We look for the biaxial strain in the (0001) plane that brings the density of Pd2TeSe (P-6m2) to 8.336 g/cm³ (tolerance 0.010 g/cm³), using PBE in CP2K. Runs are possible only at -2, -1, 0, +1 and +2 %.

The first try uses +1 % and yields 8.261 g/cm³. With the value too low, the search turns to −1 %, because stretching a crystal usually lowers its density. The run gives 8.406 g/cm³. The last two runs, joined by a straight line, point to about 0.0 %. The next run, at 0 %, the nearest available setting, gives 8.337 g/cm³. This meets the target of 8.336 g/cm³ within the tolerance, and the search stops.